The question here is which strain along [010] under uniaxial stress gives Si4GeSn3 (P2) a volume per atom of 24.968 Å³, within 0.010 Å³. It is answered by a series of GFN1-xTB calculations in tblite 0.8.0. Calculations are available only at the settings 0, +1, +2 and +3 %.

Starting at +1 %, the calculation produces 24.855 Å³. It is established that stretching a crystal usually gives it more volume. Since the value so far is too low, the search moved to +2 %, where the calculation gave 24.930 Å³. Since the previous step was in the right direction but too short, the search goes further, to +3 %, where the result is 24.997 Å³. No available setting meets the tolerance. The settings +2 % and +3 % are neighbours, and the target of 24.968 Å³ lies between their results, but neither result is close enough. The closer of the two is +3 %, with 24.997 Å³. A straight line between the two results reaches the target at about +2.6 %.